This memo covers a search through 11 crystals of space group C2/c for a density of states near the Fermi level of 0.252 states/eV per atom, with a tolerance of 0.020 states/eV per atom. I run PBEsol calculations in GPAW on one candidate at a time. The candidates and their volumes per atom, taken from earlier calculations, are listed below.

```
candidate  volume per atom (Å³)
AgS                       19.02
NaNiS2                    17.95
MoP4                      15.96
MgZn2                     16.10
NaNiTe2                   24.96
Al2Ga                     16.69
NaNiSe2                   20.69
ZrSiGe                    16.89
Ga                        18.18
Rb3Bi2                    44.94
RbFeS2                    24.05
```

Earlier results for crystals of space group C2/c show that those with a larger volume per atom mostly have a higher density of states near the Fermi level. I used this to guide the choice.

Starting with Al2Ga, I obtain a density of states near the Fermi level of 0.380 states/eV per atom.

That is too high, so the next candidate should have a smaller volume per atom. I chose MoP4, whose volume per atom is 15.96 Å³. It gives 0.086 states/eV per atom.

That is too low, so the next candidate should have a larger volume per atom. I chose MgZn2, whose volume per atom is 16.10 Å³. It gives 0.256 states/eV per atom.

This crystal meets the criterion, so I stopped after three runs.